Which pressure brings the lattice parameter a of KAgBr2 (P-3m1) to 4.25 Å, give or take 0.01 Å? The answer comes from PET-OMat-S calculations in UPET. The data set covers 0, 1, 2 and 3 GPa and no intermediate settings.

Starting at 0 GPa gives a value of 4.36 Å.

It is known that pressure usually shortens the lattice parameters. With the current value too high, the next setting is 2 GPa, and it gives 4.25 Å.

That result is close enough to 4.25 Å, and the search stops after two runs.